Goal: find, among 12 crystals that contain mercury, one with a formation energy of -0.9543 eV/atom (±0.0700 eV/atom). Each candidate is calculated in turn with MACE-MPA-0 in MACE 0.3.16.

Here are the candidates with their mean nearest-neighbour distance, taken from earlier calculations:

| candidate | structure | mean nearest-neighbour distance (Å) |
|---|---|---|
| Mg2In2HgBi | Pm | 3.103 |
| Ti2HgO2 | P4mm | 2.230 |
| Mg2ZnHgS4 | I-42m | 2.422 |
| ZnCdHg2S4 | P-42m | 2.458 |
| MgCd2HgSe4 | Pmm2 | 2.649 |
| MgHg3Te4 | Cm | 2.855 |
| Mg3HgO4 | Cmmm | 2.154 |
| HgSe | wurtzite | 2.720 |
| ZnHgSeO | P3m1 | 2.248 |
| Sr2Hg2TeC | P-6 | 2.926 |
| Zn2Hg3Te5 | Imm2 | 2.753 |
| Hg2Sn2TeSeS2 | Pmm2 | 2.796 |

For crystals that contain mercury, previous calculations show mean nearest-neighbour distance and formation energy mostly rising together: a larger mean nearest-neighbour distance, a higher formation energy. The choice follows from that.

I started with Hg2Sn2TeSeS2. Its formation energy comes out as -0.2249 eV/atom. Since the value is too high, the next candidate is ZnCdHg2S4, whose mean nearest-neighbour distance is smaller (2.458 Å). Result: -0.4210 eV/atom. Above the target. A smaller mean nearest-neighbour distance is tried with Ti2HgO2 (2.230 Å), which gives -1.7750 eV/atom. A straight line through the last two results puts the target at a mean nearest-neighbour distance of about 2.368 Å. Closest among those left is Mg2ZnHgS4 (2.422 Å), which gives -0.9415 eV/atom. This crystal fits, so the search stops.